### Minimum direct gap of crystals of two elements and selection of a candidate

A crystal with a minimum direct gap of 4.87 eV, within a tolerance of 0.40 eV, is sought among 11 crystals of two elements. Calculations are performed one crystal at a time, with G0W0@PBEsol in VASP. Prior to these calculations, the structures had been relaxed using PBEsol.

The table below lists the candidates together with their mean atomic mass, which is available beforehand.

```
candidate    structure  mean atomic mass (u)
HfO2            rutile                  70.2
OsP2              Pnnm                  84.1
BN         zinc blende                  12.4
MgS          rock salt                  28.2
PbSe       zinc blende                 143.1
MgS             P6_3mc                  28.2
BeS        zinc blende                  20.5
Li3N            P6/mmm                   8.7
GaP        zinc blende                  50.3
NaF           P6_3/mmc                  21.0
GeTe         rock salt                 100.1
```

The choice of candidates is guided by earlier results for crystals of two elements, in which a higher mean atomic mass mostly goes with a smaller minimum direct gap.

1. A first calculation for BeS gave a minimum direct gap of 7.15 eV.
2. To bring the value down, the search moved to a higher mean atomic mass: GaP, with 50.3 u, gave 2.73 eV.
3. Being below the target, the result points to a lower mean atomic mass. For MgS (rock salt) (mean atomic mass 28.2 u), the calculation gave 5.18 eV.

The target of 4.87 eV is thereby met within the tolerance, and this crystal is identified as the one sought.